A search among crystals that contain selenium for a prescribed maximum atomic spin moment

Which of 16 crystals that contain selenium has a maximum atomic spin moment of 1.425 μB, to within 0.040 μB? To answer this, candidates are calculated one after another with PBE+D3(BJ) in GPAW 26.7.0. The table below lists the mean nearest-neighbour distance of the candidates, taken from earlier calculations.

| candidate | mean nearest-neighbour distance (Å) |
|---|---|
| VTeSe (P-6m2) | 2.5832 |
| Zr3V2Se8S2 (P3m1) | 2.5742 |
| VPt2Se6 (C2/m) | 2.5158 |
| VRe3Se3S5 (P3m1) | 2.4078 |
| VReSeS3 (P3m1) | 2.3854 |
| Ti2VTe3Se3 (P3m1) | 2.5873 |
| Hf3V2Te4Se6 (P3m1) | 2.6629 |
| VBiSe4 (Cm) | 2.5502 |
| VWSe3S (P3m1) | 2.4636 |
| VPt3Se8 (P2/m) | 2.5175 |
| Ti3V2Se8S2 (P3m1) | 2.4813 |
| VPSe4 (P-6m2) | 2.5175 |
| VW3Se3S5 (P3m1) | 2.4239 |
| Zr2HfVSe8 (C2/m) | 2.5944 |
| VPtTe2Se2 (Cm) | 2.5159 |
| VSeS (P6_3mc) | 2.3878 |

Earlier results for crystals that contain selenium show that those with a larger mean nearest-neighbour distance mostly have a larger maximum atomic spin moment. This guides the choice of candidates.

The first calculation, for VSeS, gives 0.736 μB. Since the result is too low, the search moves to a larger mean nearest-neighbour distance. The candidate VPt3Se8, whose mean nearest-neighbour distance is 2.5175 Å, gives 1.454 μB. This result matches the target within the tolerance, so the crystal is the one being looked for. The search required two runs.